I search 9 crystals that contain nickel for a Young's modulus of 46.7 GPa, within 5.0 GPa, calculating each candidate in turn with PET-OMat-S in UPET.

The volume per atom of each candidate is known from earlier calculations and is listed below.

```
candidate,volume per atom (Å³)
AlNi2Cu2 (R-3m),11.860
Ni2Cu3PtIr3 (P31m),13.178
LiNiAgTe2 (C2/m),25.634
NiCu2Ag (P-3m1),13.132
Al2In7Ni6 (R3),17.256
ZnAl3Ni4 (P4/mmm),12.015
Ti5Nb2NiSi8 (Pm),14.934
NiRuSiGe (P2_1/m),13.723
NiSi (Pnma),12.120
```

For crystals that contain nickel, earlier results link a larger volume per atom to a lower value of Young's modulus in most cases. I pick candidates with this in mind.

1. The search begins with Ti5Nb2NiSi8. Its Young's modulus is 138.1 GPa.
2. Above the target. A crystal with a larger volume per atom comes next, Al2In7Ni6 with 17.256 Å³, giving 126.8 GPa.
3. Too high, so I move to a larger volume per atom and pick LiNiAgTe2 (25.634 Å³). The result is 30.4 GPa.

I did not find a suitable crystal. Based on the results and the guiding rule, the target of 46.7 GPa calls for a volume per atom between 17.256 Å³ and 25.634 Å³, and the candidates not yet computed all lie outside that range. Over three runs, the closest result was for LiNiAgTe2, with 30.4 GPa.